Target: a density of 8.391 g/cm³ for InWO4 (Cmmm), within 0.010 g/cm³. The setting varied is strain along [010] under uniaxial stress, and each run is carried out with PBEsol in VASP. The permitted settings are fixed at -2, -1, 0, +1 and +2 %, and no other values can be requested.

At 0 %, the initial run yields 8.300 g/cm³. At this point the result is too low. It is known that stretching a crystal usually lowers its density, so the search moves to -1 %, obtaining 8.348 g/cm³. A straight line through the last two runs reaches the target at about -1.9 %. The nearest available setting is -2 %, which gives 8.393 g/cm³. This meets the target of 8.391 g/cm³ within the tolerance, which concludes the search.